This search determines the uniaxial strain along x that gives ZnGeP2 (chalcopyrite) an energy above the undeformed crystal of 4.0 meV/atom within 0.3 meV/atom. Each run is a PBE calculation in the unnamed code. Only the following settings can be computed: -3, -2.25, -1.5 and -0.75 %.

At -3 %, the first calculation gives 7.1 meV/atom.

The next run uses -1.5 % and gives 1.8 meV/atom. It was chosen because the value so far is too high and the energy rises as the crystal is deformed further.

The next run is placed at -2.25 %, between -3 % and -1.5 %, whose results enclose the target. It gives 4.0 meV/atom.

The value falls inside the tolerance, which ends the search.